# Finding a crystal with the wanted minimum direct gap among crystals that contain fluorine

Using PBE in VASP, we go through 11 crystals that contain fluorine one by one, looking for a minimum direct gap of 1.74 eV within 0.20 eV.

Earlier calculations give the formation energy of each candidate, listed below.

| candidate | structure | formation energy (eV/atom) |
|---|---|---|
| KYF4 | R-3m | -3.713 |
| CsRbMg2F6 | P-6m2 | -3.209 |
| BaSrCl2F2 | R-3m | -3.026 |
| BaPbBr2F2 | R-3m | -2.141 |
| CaF2 | Pmc2_1 | -3.749 |
| CdPbF4 | P4/mmm | -2.271 |
| ZnHgPt2F12 | P-1 | -1.550 |
| BaTiF6 | R-3 | -3.662 |
| Ba2NF | P-3m1 | -1.757 |
| BaCdSbF | P4/nmm | -1.821 |
| LiScF4 | R-3m | -3.492 |

For crystals that contain fluorine, earlier calculations suggest that the formation energy and the minimum direct gap tend to move in opposite directions: a higher formation energy mostly means a smaller minimum direct gap. That guides which candidate to try.

The search begins with BaSrCl2F2. Its minimum direct gap is 3.88 eV.

The result is too high, so the next formation energy should be higher. CdPbF4 has -2.271 eV/atom. It gives 3.54 eV.

The value lies above the target, and ZnHgPt2F12, whose formation energy of -1.550 eV/atom is higher, is tried next. The result is 1.70 eV.

That fits the target of 1.74 eV, so this crystal is the answer.